## Which of the crystals of space group P4/mmm has the desired elastic constant C44?

Which of the 10 crystals of space group P4/mmm has an elastic constant C44 within 2.0 GPa of 98.9 GPa? I calculated the candidates in turn with EAM, using LAMMPS.

Listed here is the volume per atom of each candidate, as obtained in earlier calculations.

| candidate | volume per atom (Å³) |
|---|---|
| Fe5Ni2Pt3 | 12.14 |
| Co7Pd6Pt | 13.12 |
| FeCo2Pt3 | 12.86 |
| Fe6Pd5Pt | 13.26 |
| Fe3Co4Ni5 | 11.17 |
| AlAuPd6 | 15.23 |
| TiAg3 | 17.39 |
| Fe5Co2Pd3 | 12.58 |
| MgZr2Ti | 21.15 |
| CuAg | 14.63 |

For crystals of space group P4/mmm, previous results indicate that the volume per atom and the elastic constant C44 tend to move in opposite directions: where the volume per atom is larger, the elastic constant C44 is mostly lower. This informs the order of candidates. Starting with TiAg3, the result is 45.5 GPa. That is too low, so the next candidate should have a smaller volume per atom: Fe3Co4Ni5, at 11.17 Å³. It gave 108.1 GPa. A linear estimate from the last two results points to a volume per atom near 12.08 Å³. The closest remaining candidate is Fe5Ni2Pt3, at 12.14 Å³, which gives 99.5 GPa. With this result, the crystal sought has been found, after three runs.